For ZnO (wurtzite), the lattice parameter a is to be brought to 3.53 Å, within 0.01 Å, by varying the share of Zn replaced by Cd. Calculations with HSE06 in the unnamed plane-wave code supply the values. Calculations are available only at 0, 33.3, 66.7, 83.3 and 100 %.

Run one is made at 33.3 % and gives 3.38 Å.
The result lies below the target. To learn which way to move, a second run is made at 66.7 %. It gives 3.51 Å.
The target has not yet been reached in this direction, so 83.3 %, further along, is tried next and gives 3.56 Å.
The results for 66.7 % and 83.3 %, two neighbouring settings, enclose the target of 3.53 Å, yet neither is within the tolerance. No setting is found. The best available is 66.7 %, with 3.51 Å. Linear interpolation between the two suggests about 73 %.